Calculations with PBEsol, run in VASP, are used to locate the strain along [100] under uniaxial stress at which the mean nearest-neighbour distance of Al5As3P2 (I-4m2) comes to 2.4163 Å, with a tolerance of 0.0008 Å. Calculations are available at -2, -1, 0, +1 and +2 % and at no other settings.

A first calculation is made at 0 % and returns 2.4118 Å.

So far the result is too low. It is known that stretching a crystal usually moves its atoms apart, and this points the search toward +1 %. The value there is 2.4138 Å.

According to a straight line through the two most recent results, the target lies at about +2.2 %. Since the nearest setting available is +2 %, the next run is made there and gives 2.4158 Å.

Here the result agrees with the target of 2.4163 Å to within the tolerance, and the search closes after three runs.